### A wanted band gap among crystals that contain selenium: work so far

Among 12 crystals that contain selenium, I am looking for one with a band gap of 2.7 eV, within 0.1 eV. I calculate the band gap one candidate at a time with SCAN in GPAW. All structures were relaxed beforehand with PBE, and I kept them fixed for the calculations reported here. The candidates are listed below with their known values of mean atomic mass.

| candidate | mean atomic mass (u) |
|---|---|
| Cd3HgSeS3 (P3m1) | 89.12 |
| Rb2Na2Se3S3 (Cm) | 55.00 |
| MgZn3Se2S2 (P3m1) | 55.31 |
| Be3CdSe2S2 (P3m1) | 45.19 |
| MgCdSe2 (R3m) | 73.66 |
| KNaLi2Se2 (P4mm) | 38.98 |
| MgZnSeS (R3m) | 50.18 |
| MgZnSe2 (P6_3mc) | 61.91 |
| AlInSe3 (R32) | 75.74 |
| In2CdSe4 (spinel) | 93.99 |
| AlGaSe3 (R32) | 66.72 |
| PbSe (rock salt) | 143.09 |

For crystals that contain selenium, the band gap is mostly smaller where the mean atomic mass is higher, according to earlier results. This guided my choice.

The first candidate is AlGaSe3, with a band gap of 0.2 eV. The value is too low. So the next pick is KNaLi2Se2, whose mean atomic mass is lower, at 38.98 u. It gives 2.7 eV. This crystal is the one that matches the target of 2.7 eV, so the search is complete.